At which strain along [001] under uniaxial stress would the band gap of NaCl (rock salt) come to 5.193 eV, within 0.004 eV? This was determined by PBE calculations in Elk. All structures used here had been relaxed beforehand with PBEsol. The set of settings at which runs could be made was restricted to -1, 0, +1 and +2 %.

The search began at +2 %, which gave 5.130 eV. A value that was too low came from the first run, which had used the setting at the end of the range. The search therefore continued with +1 % on the only side left, and this run gave 5.162 eV. The last two runs, joined by a straight line, pointed to about 0.0 %. At 0 %, the closest available setting, the result was 5.194 eV. This was within the tolerance of the target, and the search ended after three runs.